The question considered here is which of 12 crystals that contain oxygen has a maximum zone-centre phonon frequency without LO shift of 918.04 cm⁻¹, within 20.00 cm⁻¹. The maximum zone-centre phonon frequency without LO shift is calculated for one candidate at a time with WC in SIESTA 5.4.2. Previous calculations have established the volume per atom of all candidates. The values are collected in the table that follows.

```
candidate	structure	volume per atom (Å³)
BaAu2O2	I4_1/amd	18.6
Li2O	Pn-3m	12.1
Ba2CaB2O6	R-3m	13.5
Y2AuO4	I4/mmm	13.4
SiO2	rutile	7.9
SnSiO4	Cmmm	10.2
HgSnCO	R3m	16.4
Ba2BiSbO6	R-3	15.9
LuScO3	I4/mcm	13.0
Sr3Bi2O8	R-3m	16.9
Mg2ZrO4	spinel	11.6
La2O3	P-3m1	16.1
```

Earlier results for crystals that contain oxygen show that those with a larger volume per atom mostly have a lower maximum zone-centre phonon frequency without LO shift. This guides the choice of candidates. BaAu2O2 is calculated first and gives 546.77 cm⁻¹. Being too low, this result points to a crystal with a smaller volume per atom. The choice falls on LuScO3 (13.0 Å³), which yields 922.63 cm⁻¹. This value agrees with the target of 918.04 cm⁻¹ within the tolerance, so this crystal is the one sought.